Among 10 crystals that contain lanthanum, we look for a band gap of 3.746 eV within 0.200 eV, running r2SCAN+D4 calculations in the unnamed code for one candidate at a time. The following table collects the formation energy of the candidates from earlier calculations.

```
candidate  structure  formation energy (eV/atom)
LaH2        fluorite                       -0.80
LaO2          I4/mmm                       -2.67
LaInO         P4/nmm                       -2.31
LaCuO2          R-3m                       -2.51
LaInO3          R-3c                       -2.82
La2AlInO6        R-3                       -3.22
LaSb       rock salt                       -1.53
LaN2          I4/mmm                       -1.06
LaAlO3          R-3c                       -3.68
LaBiTeO2        I4mm                       -2.16
```

Among crystals that contain lanthanum, a higher formation energy mostly goes with a smaller band gap, according to earlier results. The search uses this to pick candidates. We start with LaH2, which gives 0.000 eV. We are below the target and move to a lower formation energy: LaCuO2, at -2.51 eV/atom, yields 2.745 eV. By linear estimate from the last two results, the target lies near a formation energy of -3.13 eV/atom. The closest remaining candidate, La2AlInO6 at -3.22 eV/atom, gives 4.975 eV. A linear estimate from the last two results suggests a formation energy of roughly -2.83 eV/atom. The closest remaining candidate is LaInO3, with -2.82 eV/atom, whose calculation yielded 3.669 eV. With this result the crystal matches 3.746 eV, and the search stops after four runs.